The biaxial strain in the (10-10) plane is varied until the band gap of AlInO3 (R32), calculated with HSE06@PBE in GPAW, lies within 0.01 eV of 4.14 eV. These calculations use structures previously relaxed with PBEsol. The choice is limited to -2, -1, 0, +1 and +2 %, since runs are possible only there.

The first result, at 0 %, is 4.23 eV. A second run is needed to find the direction, as the value is too high. At −1 % it gives 4.27 eV.

Through the last two results, a straight line meets the target at about +2.3 %, so the next run is at +2 %. It gives 4.02 eV. By a straight line through the last two points the target lies at about +0.6 %. The run at +1 %, nearest to it, gives 4.14 eV. That is close enough to 4.14 eV. The search needed four runs in all.